Using PET-OMAD-S in UPET 0.3.1, we search for the pressure at which the elastic constant C12 of BaSnO3 (cubic perovskite) equals 97.1 GPa within 3.0 GPa. In this exercise, calculations are limited to 0, 5, 10 and 20 GPa.

Our first run is at 0 GPa. The result is 80.8 GPa. Our first run sat at the end of the range of settings, and its value came out too low. Only settings on one side remain, so we try 10 GPa next, which gives 109.2 GPa.

A linear estimate based on the last two runs points to about 5.7 GPa. We take the nearest available setting, 5 GPa, which gives 99.1 GPa. The result is within the tolerance, and the search is finished after three runs.